Finding the pressure at which TaVS5 (Pm) reaches a target lattice parameter a

We look for the pressure that brings the lattice parameter a of TaVS5 (Pm) to 4.521 Å (tolerance 0.004 Å), using LDA in SIESTA. Runs are possible only at 0, 1.5, 3 and 6 GPa.

The first try uses 3 GPa and yields 4.549 Å.

With the value too high, the search turns to 6 GPa, because pressure usually shortens the lattice parameters. The run gives 4.520 Å.

This meets the target of 4.521 Å within the tolerance, and the search stops.